The search covers 15 crystals that contain magnesium, with a target band gap of 2.05 eV and a tolerance of 0.20 eV. The band gap of one candidate at a time is calculated with PBE0@PBE in GPAW 26.7.0. The crystal structures had been relaxed beforehand with r2SCAN. Known values of mean atomic mass for all candidates are given below.

| candidate | structure | mean atomic mass (u) |
|---|---|---|
| MgCdHgS3 | P3m1 | 72 |
| Mg2Pb2Te3Se | Fmm2 | 116 |
| MgTe | rock salt | 76 |
| SrMgSe2 | P4/mmm | 67 |
| MgCdHgSe3 | P3m1 | 96 |
| Mg2Si | antifluorite | 26 |
| Cs3Mg3BrCl8 | Cm | 56 |
| MgZnTeSe | P3m1 | 74 |
| Mg2SiH2O5 | Imm2 | 16 |
| MgCdHgTe3 | P3m1 | 120 |
| Mg2Zn3CdO6 | Cm | 38 |
| Mg4Si3GeN8 | P1 | 23 |
| KMgAs | P4/nmm | 46 |
| MgSiP2 | I-42d | 29 |
| CaMgHN | Imma | 20 |

Among crystals that contain magnesium, those with a higher mean atomic mass have mostly had a smaller band gap in earlier results, and the search uses this as a guide.

The search starts with CaMgHN, which gives 3.78 eV. The result is too high. The next candidate, Cs3Mg3BrCl8, has a higher mean atomic mass (56 u) and gives 6.75 eV. For Cs3Mg3BrCl8, the result departed from the target, in contrast to the expected trend. This shows that the mean atomic mass alone does not decide the result. The search continues. Since the value exceeds the target, a crystal with a higher mean atomic mass is chosen next. This is MgCdHgTe3, at 120 u, which gives 1.65 eV. The linear estimate from the last two results is a mean atomic mass of about 115 u. Mg2Pb2Te3Se, with 116 u, is the nearest remaining candidate. Its result is 1.88 eV. This lies inside the tolerance, which identifies this crystal as the one sought.